# Selection from crystals that contain germanium on the basis of Young's modulus

Among 9 crystals that contain germanium, the one with a Young's modulus of 216 GPa, within 4 GPa, was sought. The Young's modulus was calculated for one candidate at a time at the SevenNet-0 level with SevenNet.

Below, the formation energy known from earlier calculations is tabulated for each of the candidates.

| candidate | formation energy (eV/atom) |
|---|---|
| HfZn2GeO6 (R3) | −2.10 |
| Co3NiSiGe (P3m1) | −0.34 |
| NiRuGe2 (P2_1) | −0.33 |
| LaNi2SiGe (I4mm) | −0.76 |
| Zn4SiGeO8 (I-4) | −1.82 |
| GePbO4 (Cmmm) | −1.16 |
| CoNiSiGe (Pmc2_1) | −0.41 |
| Co3Pd3Si2Ge (P-6) | −0.50 |
| Sr2GeTe3 (P-3m1) | −1.15 |

The choice of the next candidate was based on earlier results for crystals that contain germanium, according to which a higher formation energy is mostly accompanied by a lower Young's modulus.

For Co3Pd3Si2Ge, the first candidate, the Young's modulus was calculated as 138 GPa. A crystal with a lower formation energy was required, since the result was too low. For Sr2GeTe3, with −1.15 eV/atom, the calculation yielded 48 GPa. The value for Sr2GeTe3 runs against the assumed trend and lies further from the target, which shows that more than the formation energy is involved. Further candidates were considered. As the value was too low, HfZn2GeO6 was taken next because of its lower formation energy of −2.10 eV/atom. A value of 214 GPa was obtained. This crystal matches the target of 216 GPa within the tolerance and was accordingly taken as the result of the search.